Which of the crystals that contain carbon has the wanted elastic constant C11

Which of these 14 crystals that contain carbon has an elastic constant C11 of 403 GPa, within 9 GPa? To find out, we calculate the elastic constant C11 candidate by candidate, with PET-OMat-S in UPET 0.3.1.

From earlier calculations, the formation energy of each candidate is already known. The values are listed below.

| candidate | structure | formation energy (eV/atom) |
|---|---|---|
| Mg2Fe3Co3C2 | P4mm | -0.05 |
| TiMoC | I-4m2 | -0.41 |
| Cr3Al2WC2 | P3m1 | -0.16 |
| Ge4C | I-4m2 | 0.42 |
| ZrV2C3 | I4/mmm | -0.47 |
| Ti4ZnGaC2 | P-6m2 | -0.69 |
| NbAlCN | P4/mmm | -0.53 |
| Ni2CN | P4/mmm | 0.82 |
| HfNbC2 | P4/mmm | -0.78 |
| VSi2SnC2 | P3m1 | 0.24 |
| Si2SnC3 | I-4m2 | 0.17 |
| Ta2NbCN2 | P3m1 | -0.92 |
| Sc2Cu3Ru3C2 | P-4m2 | -0.09 |
| ZrHf2CN2 | P-3m1 | -1.58 |

For crystals that contain carbon, earlier results suggest a simple trend: the formation energy and the elastic constant C11 tend to move in opposite directions, so a higher formation energy mostly means a lower elastic constant C11. We let this trend guide the search. For HfNbC2, the first crystal we calculate, the elastic constant C11 is 489 GPa. That lies above the target, so we look for a higher formation energy. The choice is Cr3Al2WC2, whose formation energy is -0.16 eV/atom, and the result is 322 GPa. From a linear estimate based on the last two runs, the target should lie at a formation energy near -0.46 eV/atom. The closest candidate left is ZrV2C3, with -0.47 eV/atom. Its result is 461 GPa. A linear estimate gives a formation energy of about -0.34 eV/atom. Among the remaining candidates, TiMoC comes closest at -0.41 eV/atom. It gives 399 GPa. With this, the target of 403 GPa is met, and the search among the crystals ends.